The search seeks, among 10 crystals that contain niobium, one with a band gap of 1.353 eV to within 0.080 eV, calculating each candidate in turn with vdW-DF2 in SIESTA 5.4.2. Structural relaxation preceded the calculations and was done with PBE.

The mean atomic mass of each candidate is already known:

```
candidate  structure  mean atomic mass (u)
YNbO4          P-4m2                  41.0
TaNbC2         P-6m2                  74.5
NbVN2       P6_3/mmc                  43.0
Nb2WC3         P-3m1                  67.6
Na2TaNbO6       P4mm                  41.6
TaNbP2         P-6m2                  84.0
TaNbN2         P-6m2                  75.5
ScNbO4         P-4m2                  33.6
LiNbO3           R3c                  29.6
LaNbO4         P-4m2                  49.3
```

For crystals that contain niobium, earlier results indicate that the band gap mostly falls as the mean atomic mass rises: a higher mean atomic mass usually means a smaller band gap. This informs the selection.

1. Calculation begins with ScNbO4, whose band gap is 1.857 eV.
2. The value is too high. Na2TaNbO6 is calculated next, because its mean atomic mass of 41.6 u is higher. The result is 1.900 eV.
3. The result for Na2TaNbO6 moved away from the target, against the rule of thumb, so mean atomic mass is not the only factor. To lower the result, LaNbO4, with a higher mean atomic mass of 49.3 u, is calculated next: 1.369 eV.

It is thus the crystal sought, found after three runs.